For K2CdHgCl6 (P4/mmm), which pressure gives a lattice parameter a of 5.2447 Å within 0.0080 Å? Calculations with PBE in SIESTA 5.4.2 answer this. Runs are possible at 0, 1.5, 3 and 4.5 GPa only.

Run 1 at 4.5 GPa gives 5.0823 Å.
It is known that pressure usually shortens the lattice parameters. The value is too low, so 1.5 GPa is the next setting. It gives 5.1826 Å.
A straight line through the last two runs reaches the target at about −0.4 GPa. The nearest available setting is 0 GPa. It gives 5.2481 Å.
The result is close enough to 5.2447 Å. The search ends here, after three runs.